# Identifying a crystal with a chosen longitudinal speed of sound among crystals of space group Pm that contain tin

Which of 16 crystals of space group Pm that contain tin has a longitudinal speed of sound of 4.8 km/s, within 0.1 km/s? We calculate the longitudinal speed of sound one candidate at a time with MACE-MPA-0 in MACE. The mean atomic mass of each candidate is already known and listed below.

```
candidate,mean atomic mass (u)
SiGeSn4N8,49.12
Si4Ge3Sn3PbC5,59.60
Ag2PdSn,110.22
SiGe3Sn2N8,42.53
Mn3Ni3Sn2,72.29
ZrSi4Sn3S2O14,35.33
Si6SnC,37.40
Ni3Au3Sn2,125.55
Si3Ge3Sn2,67.45
In4Au4Sn3Sb,143.75
Ni2Pd4Ge2Sn,89.67
ZrSi3GeSnN8,34.21
SiGeSn2,84.53
Si3Ge2SnN8,32.88
NiCu2Sn,76.12
Mn3Cu2AuSn2,90.79
```

Among crystals of space group Pm that contain tin, previous calculations indicate that those with a higher mean atomic mass tend to have a lower longitudinal speed of sound. The search uses this trend.

Starting with In4Au4Sn3Sb, we obtain a longitudinal speed of sound of 2.9 km/s. The result falls short of the target. We turn to Mn3Cu2AuSn2, whose mean atomic mass is lower at 90.79 u, and obtain 3.6 km/s. The value is too low. Next comes Si4Ge3Sn3PbC5, with a lower mean atomic mass of 59.60 u, giving 4.8 km/s. No further candidates need to be examined, since this crystal meets the tolerance.